A formation energy of −0.22 eV/atom, to within 0.03 eV/atom, is sought among 11 crystals of space group Pmmm that contain tin. Each candidate in turn is calculated with HSE06 in the unnamed plane-wave code.

For each candidate, the volume per atom is already known from previous calculations and is tabulated below.

| candidate | volume per atom (Å³) |
|---|---|
| CoCuAgSn | 14.90 |
| NiCu2Pd3Sn2 | 14.89 |
| Cu2AuPd6Sn3 | 15.89 |
| NiAgPd4Sn2 | 15.83 |
| CoNiPd4Sn2 | 15.21 |
| NiCuPd4Sn2 | 15.13 |
| CuPd2Sn | 15.50 |
| CoCuAuSn | 14.81 |
| NiAuPd4Sn2 | 15.81 |
| Ni2CuSn | 13.06 |
| Ni5Cu4Pd3Sn4 | 14.01 |

In earlier results for crystals of space group Pmmm that contain tin, a lower formation energy was mostly found where the volume per atom was larger. This relation, limited to crystals of space group Pmmm that contain tin, is used to select candidates.

The search starts with CuPd2Sn, which gives −0.49 eV/atom. Since the result falls short of the target, NiCu2Pd3Sn2 is chosen next for its smaller volume per atom of 14.89 Å³. Its value is −0.38 eV/atom. A linear estimate based on the last two results puts the required volume per atom at about 14.00 Å³. The nearest candidate left is Ni5Cu4Pd3Sn4, with 14.01 Å³, and the calculation gives −0.22 eV/atom. Being within the tolerance, this crystal satisfies the search, and no further candidates are examined.